Our goal is to find, among 10 films with (001) faces, a crystal with an ionisation energy of 4.9 eV, to within 0.1 eV. The ionisation energy is calculated with LDA in SIESTA 5.4.2, one candidate at a time.

Earlier calculations give us the band gap of every candidate, as listed here:

| candidate | crystal structure | film | band gap (eV) |
|---|---|---|---|
| Na2AgCl3(001) | – | 8 Å, Na at the surface | 2.188 |
| PbS(001) | rock salt | 8.8 Å | 0.861 |
| MgZnO2(001) | – | 12 Å, Zn at the surface | 1.318 |
| Li2TiF6(001) | P4_2/mnm | 13.4 Å | 4.633 |
| Ge(001) | diamond | 8.5 Å, H-capped | 1.227 |
| ZnF2(001) | rutile | 4.7 Å | 4.311 |
| CaCl2(001) | – | 10 Å, Ca at the surface | 4.950 |
| SiO2(001) | P4_12_12 | 6.9 Å | 3.652 |
| Si(001) | diamond | 16.3 Å, H-capped | 0.795 |
| MgGeO3(001) | Pnma | 9.9 Å | 1.814 |

For films with (001) faces, earlier results suggest that a larger band gap mostly goes with a higher ionisation energy. That tells us which candidate to try.

First up is MgGeO3(001), with an ionisation energy of 7.0 eV. The result exceeds the target, so a smaller band gap is needed. PbS(001) has 0.861 eV and gives 4.5 eV. Linearly, the last two results point to a band gap near 1.013 eV. The closest candidate still open is Ge(001) at 1.227 eV, which gives 4.8 eV. This is the one, so we stop the search here.